This part of the data set asks at which strain along [0001] under uniaxial stress the density of states near the Fermi level of Ti2InN (P6_3/mmc) reaches 0.558 states/eV per atom, within 0.004 states/eV per atom. The answer comes from calculations with PBEsol in SIESTA 5.4.2. Before these calculations, all structures were relaxed with a different method, LDA. The settings covered by the runs are -1.5, 0, +1.5 and +3 %. No other settings can be checked with this data.

The search starts at 0 %, where the result is 0.549 states/eV per atom.

The result lies below the target. To learn which way to go, a second run is made at +3 %, giving 0.472 states/eV per atom.

This step went the wrong way. Trying -1.5 %, on the other side, gives 0.559 states/eV per atom.

Since this falls within the tolerance, the search is complete.